For In (I4/mmm), we look for the pressure that brings the mean nearest-neighbour distance to 3.361 Å, allowing a tolerance of 0.005 Å. Each run is a calculation with RPBE in GPAW. We should keep in mind that runs can only be made at the following settings: 0, 1, 2, 3 and 4 GPa.

A first run at 3 GPa yields 3.313 Å. The value so far is too low. Since pressure usually brings the atoms closer together, the next setting should lie on the side this indicates, and so we take 2 GPa, which gives 3.336 Å.

Treating the last two runs as lying on a straight line, the target falls at about 0.9 GPa. At 1 GPa, the nearest available setting, we find 3.363 Å. This is within the tolerance, and the search is complete after three runs.